The question here is what biaxial strain in the (100) plane brings the volume per atom of AlTlSe2 (I4/mcm) to 27.073 Å³, within 0.040 Å³. Runs with PET-MAD-S 1.6 in UPET 0.3.1 are used to find it. Within this data set, results can only be looked up at 0, +0.75, +1.5 and +2.25 %.

The search starts at +2.25 %, where the result is 27.321 Å³.

The value so far is too high. Since stretching a crystal usually gives it more volume, the next run uses +1.5 %, which gives 27.049 Å³.

That lies close enough to the target of 27.073 Å³, so no further runs are needed.